# Finding the biaxial strain in the (0001) plane that gives SiPbC2 (P3m1) a chosen density

For SiPbC2 (P3m1), a density of 7.79 g/cm³ is targeted, with a tolerance of 0.02 g/cm³. The biaxial strain in the (0001) plane is varied, and each setting is calculated with PBE in GPAW. The available runs cover the settings -3, -2, -1 and 0 %. No other setting can be run.

At 0 %, the result is 7.51 g/cm³. The value obtained so far was too low. It is known that stretching a crystal usually lowers its density. The next run therefore used -2 %, on the side this points to. It gave 7.78 g/cm³. This result lies within the tolerance, so the search ends here.